### Picking a crystal by bulk modulus from among crystals that contain silver

We have 16 crystals that contain silver, and we want the one whose bulk modulus comes to 35.64 GPa, give or take 3.00 GPa. Each candidate gets its own PET-OMAD-S calculation in UPET 0.3.1. We start from what earlier calculations tell us about the formation energy of each candidate:

| candidate | structure | formation energy (eV/atom) |
|---|---|---|
| Mg4Ag3PdSb4 | P-43m | -0.35 |
| Ag2HgSnTe3S | Cc | -0.11 |
| ScAlAg2 | Heusler | -0.36 |
| RbAg3Cl4 | Pm-3m | -0.67 |
| In3Ag3TeSe5 | Cm | -0.30 |
| TiAlAg2 | P4mm | -0.17 |
| TiAgPtRu | F-43m | -0.20 |
| Mg4Ag4Sb3As | P-43m | -0.24 |
| Ca2AgSn | Amm2 | -0.49 |
| Ga2CuAgSe4 | P1 | -0.38 |
| MgAg2 | Immm | -0.18 |
| Cs2Ag2Br3Cl3 | Fmm2 | -1.10 |
| Al3Ag | I4/mmm | 0.03 |
| ScAgSn | half-Heusler | -0.51 |
| AlGaAg2Te4 | I-4 | -0.25 |
| Zn2AlAgSe4 | I-42m | -0.62 |

To choose the next candidate, we lean on earlier results for crystals that contain silver, which show that those with a higher formation energy mostly have a higher bulk modulus.

Our first choice is MgAg2, and we get 81.86 GPa. The result exceeds the target, so a lower formation energy is needed. Ca2AgSn has -0.49 eV/atom and gives 36.82 GPa. This is the crystal we were looking for, so the search ends here.